Finding a target maximum zone-centre phonon frequency without LO shift among crystals that contain zirconium

Among 14 crystals that contain zirconium, one with a maximum zone-centre phonon frequency without LO shift of 361.51 cm⁻¹, within 20.00 cm⁻¹, is sought. Calculations use PET-OMat-S in UPET 0.3.1, for one candidate at a time.

The following table lists the volume per atom of the candidates. All values come from earlier calculations.

```
candidate	structure	volume per atom (Å³)
Zr2HfNi3	Amm2	16.5
ZrCuWO6	P4_2nm	12.1
ZrFePdSi2	I-4m2	14.8
ZrHf3O8	P2/m	12.8
ZrV2N3	P-3m1	9.9
ZrSi2C3	I-4m2	12.4
ZrRu2N3	P-3m1	10.4
ZrBi	P6_3/mmc	27.1
ZrAl2Sn	Pmm2	20.4
Ba2ZrTe4	I4/mmm	39.5
Zr3Hf	Pmmm	23.0
ZrTi2MnO6	R3	11.5
ZrNbF6	Fm-3m	19.2
Zr3TaSi8	C222	16.1
```

The choice follows a trend seen in earlier results for crystals that contain zirconium. Those with a larger volume per atom mostly have a lower maximum zone-centre phonon frequency without LO shift.

1. Zr3Hf is calculated first. It gives 167.98 cm⁻¹.
2. This lies below the target. We therefore try Zr3TaSi8, whose volume per atom is smaller, at 16.1 Å³. Its result is 374.45 cm⁻¹.

The crystal matches the target within the tolerance. The search ends.